The goal is to find the strain along [100] under uniaxial stress at which the density of AlGa6InN8 (Cm) comes to 6.04 g/cm³, give or take 0.01 g/cm³. The tool for this is PBEsol, run in VASP 6.6.1. Runs were possible at a fixed set of values, namely -3, -1.5, 0, +1.5 and +3 %.

The first run, at 0 %, gives 5.95 g/cm³.
The value stands too low at this point. Because stretching a crystal usually lowers its density, the right move is clear. The search goes to −3 %. There it finds 6.04 g/cm³.
The search ends at −3 %, with a value of 6.04 g/cm³. It met the target after two runs.